Question: which strain along a shortest lattice vector under uniaxial stress gives Sb4Te3Se3 (single layer) a minimum direct gap of 1.070 eV, to within 0.005 eV? Runs with VASP 6.6.1 at the LAK level settle it. These calculations use structures relaxed with PBE. Runs are available only at 0, +0.75, +1.5 and +2.25 %.

The run at +0.75 % comes first and gives 1.039 eV. The value is too low. With only one point, the direction is unclear, so we try +2.25 %, which gives 0.974 eV. From a straight line through the last two runs, the estimate is +0.03 %. The run at 0 %, nearest to it, gives 1.068 eV. The target, 1.070 eV, is met within tolerance, and the search ends.